At what biaxial strain in the (001) plane does Al2GaN3 (Cmc2_1) attain a mean nearest-neighbour distance of 1.890 Å, to within 0.001 Å? Calculations with PBEsol in Quantum ESPRESSO are used to answer this. Calculations are available only at the following settings: -2.4, -1.6, -0.8 and 0 %.

Starting at 0 %, one obtains 1.899 Å. The result up to this point is too high. Given that stretching a crystal usually moves its atoms apart, the setting -0.8 % is examined next. It gives 1.890 Å. This value satisfies the tolerance, and the search therefore ends.